The question here is which of 10 films that contain sulfur has an electron affinity of 3.99 eV, within 0.05 eV. I calculated the electron affinity for one candidate at a time with HSE03 in VASP 6.6.1. The crystal structures were relaxed beforehand with a different method, PBEsol. The band gap of each candidate is known from earlier calculations and is listed in the following table.

```
candidate,crystal structure,film,band gap (eV)
CdHgSeS(11-20),R3m,4.2 Å,2.211
LiScS2(11-20),P-6m2,17.4 Å,2.024
ThS2(001),Pnma,4.3 Å,3.869
Pb5TeSe2S2(11-20),R-3m,8.6 Å,1.483
Pb4SeS3(11-20),R-3m,10.5 Å,0.335
Bi2SO2(100),I4/mmm,3.8 Å,2.329
TiAg4S4(100),I-42m,11.8 Å,1.521
Mg4CdS5(100),I-4m2,8.1 Å,3.461
Pb2TeS(110),P4/mmm,12.6 Å,0.822
TiS2(110),I-42d,5.7 Å,1.648
```

Earlier results show a tendency among films that contain sulfur: a larger band gap mostly goes with a smaller electron affinity. This served as a guide for the choice.

1. A first calculation for Bi2SO2(100) gave 3.10 eV.
2. With the result too low, a smaller band gap was called for, and Pb2TeS(110) (0.822 eV) came next, giving 3.77 eV.
3. This is too low, so I turned to a crystal with a smaller band gap: Pb4SeS3(11-20), whose band gap is 0.335 eV. It gave 4.21 eV.

The search produced no crystal with the desired property. The closest value, 4.21 eV, was obtained for Pb4SeS3(11-20). According to the computed results and the selection rule, a suitable crystal should have a band gap between 0.335 eV and 0.822 eV, but none of the candidates still untried has a band gap in that range.